For Si (diamond), which pressure gives a density of 2.60 g/cm³ within 0.01 g/cm³? Calculations with spline MEAM in LAMMPS answer this. Results can be obtained only for 0, 2, 4, 6 and 8 GPa.

First run, at 0 GPa: 2.33 g/cm³.

The last result was too low. The next step follows because pressure raises the density. It is 2 GPa, which gives 2.38 g/cm³.

Still short of the target. We continue in the same direction to 4 GPa and get 2.45 g/cm³.

By a straight line through the last two results, the target lies at about 8.3 GPa. Closest setting: 8 GPa. It gives 2.60 g/cm³.

That meets the target of 2.60 g/cm³ within the tolerance. No further runs are needed.